The task is to find, among 10 single layers, a crystal with an ionisation energy of 5.56 eV give or take 0.10 eV. We work through the candidates one by one, using r2SCAN+rVV10 in the unnamed code. The structures used here come from an earlier relaxation with rVV10. The table below gives the band gap for each candidate, taken from earlier calculations.

```
candidate,band gap (eV)
CdNiCl4,2.609
Bi4Se3S3,1.323
Sb4Se3S3,1.016
FeCl3,1.338
VCrP2Se8,0.252
WMoTe4,1.099
MnFeH4O4,0.153
GeSnBi4Te8,0.909
GeSnBi4S8,0.918
MnZnCl4,2.985
```

We can use what earlier results tell us about single layers. In these, the ones with a larger band gap mostly also have a higher ionisation energy, and this steers the search.

We begin with Sb4Se3S3, which gives 5.40 eV. Too low. The next candidate should have a larger band gap, so we pick WMoTe4, with 1.099 eV, and get 4.95 eV. Here the rule of thumb did not hold, since WMoTe4 moved the result away from the target. The band gap is only part of the picture, and the search continues. We are too low, which points to a crystal with a larger band gap. With 1.338 eV, FeCl3 fits, and it gives 7.88 eV. A linear estimate from the last two results suggests a band gap of roughly 1.149 eV. Bi4Se3S3, with 1.323 eV, is the nearest candidate left, and its result is 5.62 eV. That makes this crystal the one we wanted, and the search is done.